I used LAK in VASP to find which of 9 crystals that contain scandium reaches an effective electron mass of 0.41 mₑ. The tolerance was 0.01 mₑ, and each run covered one candidate.

From earlier calculations we have the band gap for each candidate:

| candidate | band gap (eV) |
|---|---|
| ScIn3N4 (P3m1) | 1.0 |
| ScInN2 (P3m1) | 2.0 |
| YSc2Ga2N5 (R3m) | 1.4 |
| Sc2BN3 (P3m1) | 2.0 |
| ScInN2 (P4/mmm) | 1.3 |
| ScAlInN3 (P3m1) | 2.3 |
| ScBiO3 (P3m1) | 2.1 |
| Sc2Ga2InN5 (R-3m) | 2.3 |
| YScGaN3 (Imm2) | 1.6 |

Among crystals that contain scandium, a larger band gap mostly goes with a larger effective electron mass. That is what earlier results show. It guided my choice here.

ScInN2 (P4/mmm) came first. Its effective electron mass is 0.15 mₑ. That is too low. So the next candidate has a larger band gap: ScInN2 (P3m1), at 2.0 eV. It gives 0.23 mₑ. This falls short. ScAlInN3 has a larger band gap, 2.3 eV, so I tried it next. It gives 0.61 mₑ. Joining the last two results with a straight line, the target falls at a band gap of about 2.1 eV. Of the remaining crystals, ScBiO3 is closest, at 2.1 eV. It gives 0.42 mₑ. This is the one. The search among the crystals stops here.